Find which of 13 crystals of two elements has a volume per atom within 0.80 Å³ of 12.36 Å³. Each candidate is calculated in turn, using PBEsol in the unnamed code. Each candidate's mean atomic mass is already available and is listed here.

```
candidate         mean atomic mass (u)
CrGe (rock salt)                    62
MnO2 (Fd-3m)                        29
Sc3Al (P6_3/mmc)                    40
BeS (rock salt)                     21
TmSb (rock salt)                   145
TiAs (CsCl type)                    61
Co7W6 (R-3m)                       117
ZrGe (Pnma)                         82
Cu2Se (F-43m)                       69
FeB (Cmcm)                          33
TiO2 (anatase)                      27
TlBr (rock salt)                   142
MoSe (NiAs type)                    87
```

Among crystals of two elements, a higher mean atomic mass has mostly gone with a larger volume per atom in earlier results, and we use this to choose.

Starting with ZrGe, the calculated volume per atom is 18.33 Å³.

Too high. We therefore take Sc3Al, whose mean atomic mass is lower (40 u), and obtain 20.96 Å³.

Contrary to the rule of thumb, Sc3Al took the result further from the target. The mean atomic mass alone does not decide the matter, and we go on. Since the value exceeds the target, we choose a lower mean atomic mass: BeS (21 u), which gives 12.09 Å³.

We have found the crystal matching 12.36 Å³, after three runs.